### Searching crystals of space group P31m for a wanted volume per atom

I looked for a volume per atom of 23.6 Å³, within 0.5 Å³, among 13 crystals of space group P31m. Each candidate was calculated in turn, using r2SCAN in the unnamed code. The table lists the mean atomic mass of each candidate. These values were known beforehand.

```
candidate,mean atomic mass (u)
Cs3As5O9,53.96
NbV5C3,42.63
Rb3As5O9,45.59
GaIn5As3P3,80.13
Al6Sb3AsP2,55.34
Sc6AsN5,34.56
Si2SnC,46.72
In6Sb3As2P,102.92
K3As5O9,37.41
AlGa2In3As6,80.03
MgCd3Co2O6,47.95
B6SbP5,28.46
Al5InAs6,58.27
```

I chose by mean atomic mass. In earlier results for crystals of space group P31m, crystals with a higher mean atomic mass mostly have a larger volume per atom. I started with B6SbP5, which gave 12.6 Å³. That is too low, so I picked a crystal with a higher mean atomic mass: Al5InAs6, at 58.27 u. It gave 23.7 Å³. That matches 23.6 Å³ within the tolerance. This is the one. It took two runs.